Finding the pressure at which GaIn3Se3S (P3m1) reaches a target volume per atom

The question is at which pressure the volume per atom of GaIn3Se3S (P3m1) reaches 25.796 Å³, within 0.200 Å³. This can be answered with calculations using PBE+D3(BJ) in VASP. Of all the settings one might want, only 0, 2, 4 and 8 GPa can actually be computed.

Starting at 0 GPa, the calculation gives 27.241 Å³. Here it helps to recall that pressure lowers the volume per atom. The value is currently too high, so the next run uses 4 GPa and gives 24.636 Å³.

A straight line through the last two runs reaches the target at about 2.2 GPa. The nearest available setting is 2 GPa, which gives 25.688 Å³. That falls within the tolerance around the target, which ends the search.